For Ga4CdSb4Se (R3m) I look for the biaxial strain in the (0001) plane that brings the mean nearest-neighbour distance to 2.6230 Å, give or take 0.0020 Å, using N12 in VASP 6.6.1. My calculations are restricted to -1.6, -0.8, 0, +0.8 and +1.6 %, so the answer has to come from those runs.

Run 1, at 0 %, gives 2.6085 Å. The value so far is too low. Since stretching a crystal usually moves its atoms apart, I moved to +1.6 %, which gives 2.6224 Å. That is within the tolerance, so I stop here after two runs.